A search of crystals of space group Fm-3m for a target formation energy

Here we search 14 crystals of space group Fm-3m for one with a formation energy of −1.5745 eV/atom, accepting a deviation of 0.1000 eV/atom. The calculations, made one candidate at a time, use PBEsol in VASP 6.6.1.

We start from earlier calculations, which provide the mean nearest-neighbour distance of each candidate. The following table summarizes them.

```
candidate   mean nearest-neighbour distance (Å)
Rb2BiAsO6                                2.1124
Cs3LuBr6                                 3.0859
Ca2TiSnO6                                2.1031
Mg3WS6                                   2.5349
LiTlCl3                                  2.8680
Rb2ScTlCl6                               2.7946
Sr2ScReO6                                2.1321
LaYSc2O6                                 2.1671
Rb2CuPbBr6                               2.8356
SrPb2TeO6                                2.1748
TlAg3                                    2.8896
La2TiMnO6                                2.0669
Li3Ag                                    2.7586
Cs2InCoF6                                2.2803
```

To choose among the candidates, we can draw on earlier results for crystals of space group Fm-3m. In these, crystals with a larger mean nearest-neighbour distance mostly have a higher formation energy.

The first candidate is LaYSc2O6, with a calculated formation energy of −3.3067 eV/atom. This is too low, so we next choose a crystal with a larger mean nearest-neighbour distance: Li3Ag, whose mean nearest-neighbour distance is 2.7586 Å. It gives −0.1298 eV/atom. Assuming a straight line through the two most recent points, the target should correspond to a mean nearest-neighbour distance of about 2.4896 Å. We therefore calculate Mg3WS6, whose mean nearest-neighbour distance of 2.5349 Å is closest, and obtain −0.3451 eV/atom. The result exceeds the target. Following the rule of thumb, we move to a smaller mean nearest-neighbour distance and calculate SrPb2TeO6, whose mean nearest-neighbour distance is 2.1748 Å. The result is −1.5283 eV/atom. This crystal therefore meets the target of −1.5745 eV/atom, and the search is complete. It took four runs.